At which strain along [010] under uniaxial stress does the mean nearest-neighbour distance of Si2PbC3 (Imm2) reach 1.962 Å, within 0.001 Å? This question is answered by calculations with PBE in GPAW. The setup permits calculations at 0, +0.8, +1.6 and +2.4 %, and no other values can be chosen.

We begin at +0.8 % and obtain 1.956 Å. The value obtained so far is too low. Since stretching a crystal usually moves its atoms apart, the next run uses +2.4 %, which gives 1.967 Å. According to a straight line through the last two points, the target lies at roughly +1.67 %. At +1.6 %, the nearest available setting, the value is 1.961 Å. Since this is within the tolerance, the search is complete.